### The pressure at which SrSn2PbO6 (P-6m2) reaches a chosen mean nearest-neighbour distance

The mean nearest-neighbour distance of SrSn2PbO6 (P-6m2) depends on the pressure, and the task is to find the setting at which it equals 2.2196 Å within 0.0010 Å. All calculations use PBEsol in VASP. For this question, the available settings are 0, 1.5, 3 and 6 GPa. Runs at any setting in between cannot be made.

As a starting point, a run at 1.5 GPa yields 2.2262 Å. Pressure usually brings the atoms closer together, as is known from physics. With the current value too high, this fixes the side on which the next setting lies, and 3 GPa was therefore run. Its result was 2.2194 Å. This run, at 3 GPa, reaches the target with 2.2194 Å, and the search concludes after two runs.